The question is which pressure brings the lattice parameter a of Sc2AlGaO6 (Cm) to 12.1677 Å within 0.0100 Å. I calculate this with PET-OMat-S in UPET. The available settings are 0, 2.5, 5 and 7.5 GPa, and I have no runs between them.

Starting at 0 GPa, I get 12.2581 Å.

The value so far is too high. Since pressure usually shortens the lattice parameters, I moved to 5 GPa, which gave 12.0743 Å.

From a straight line through the last two points, the target should lie at about 2.5 GPa. The closest setting I can use is 2.5 GPa, and it gives 12.1653 Å.

It meets the target of 12.1677 Å within the tolerance, so I made no further runs.